The transverse strain of Ga5As3P2 (I-4m2) should reach -0.11 %, within 0.02 %. The strain along [100] under uniaxial stress needed for this is found by PBE calculations in VASP. The available settings are limited to -1, -0.5, +0.5 and +1 %.

The first run, at -0.5 %, gives 0.11 %.

The current value is too high, and a crystal that is stretched in one direction usually shrinks across it. The search therefore moves to +1 %, which yields -0.21 %.

The last two runs, joined by a straight line, point to about +0.53 %. The nearest setting, +0.5 %, gives -0.11 %.

This is within tolerance of the target, -0.11 %, and the search ends after three runs.